SrO (rock salt): setting volume per atom by pressure

SrO (rock salt): the pressure that gives a volume per atom of 15.1 Å³ within 0.1 Å³ is sought. Each run uses rigid-ion Morse in LAMMPS. The grid of settings is fixed at 0, 3, 6, 9 and 12 GPa, so every run has to use one of these.

First run at 0 GPa gives 17.0 Å³. Current result: too high. Because pressure lowers the volume per atom, 3 GPa is the setting to try next. The run gives 16.4 Å³. A straight line through the last two runs reaches the target near 9.5 GPa. Nearest available setting 9 GPa gives 15.5 Å³. Drawing a line through the last two results gives about 11.7 GPa. At 12 GPa the result is 15.1 Å³. That meets the target of 15.1 Å³ within tolerance. Search closed after four runs.